In this protocol the biaxial strain in the (010) plane is varied until the minimum optical phonon frequency of ZrHfTi2N4 (Pmmm), calculated with MACE-MPA-0 in MACE 0.3.16, matches 49 cm⁻¹ within 3 cm⁻¹. Within the present set of calculations, the setting can take only the values -0.8, 0, +0.8 and +1.6 %, and values in between are not accessible.

A first calculation at 0 % gives a value of 82 cm⁻¹. Because the value is too high and the direction of the change is not yet known, a second calculation is carried out at +1.6 %, giving 48 cm⁻¹. The result therefore agrees with the target of 49 cm⁻¹ within the tolerance, and no further runs are needed. Interpolation between the results places the exact value of 49 cm⁻¹ at about +1.553 %.